**Locating a crystal with a specified density of states near the Fermi level among crystals that contain rhenium**

Calculations with PBE in VASP were made, one candidate at a time, to find which of 11 crystals that contain rhenium reached a density of states near the Fermi level of 0.58 states/eV per atom, within 0.03 states/eV per atom.

The table below gives the mean atomic mass of every candidate, which was known beforehand.

| candidate | structure | mean atomic mass (u) |
|---|---|---|
| Mn5Pt2Re | P4/mmm | 106 |
| ReWO6 | P4/mmm | 58 |
| ReMo | Cmm2 | 141 |
| AlAgRe2 | P4/mmm | 127 |
| FeRe3Si4 | R3 | 91 |
| TiReSnTe6 | Cm | 124 |
| Sr2MnRePb4 | I-4m2 | 156 |
| Ba2InReO6 | Fm-3m | 67 |
| FeReB8 | C2/m | 33 |
| Rh3Re | P6_3/mmc | 124 |
| Ag2ReMoO6 | R-3 | 59 |

Among crystals that contain rhenium, earlier results had shown that a higher mean atomic mass was mostly accompanied by a higher density of states near the Fermi level. I used this to choose the next candidate.

Starting with Ag2ReMoO6, the density of states near the Fermi level was found to be 0.29 states/eV per atom.

To bring the value up, the search moved to a higher mean atomic mass: FeRe3Si4, with 91 u, gave 0.59 states/eV per atom.

It was thus the crystal the search had aimed at, and no further candidates were examined.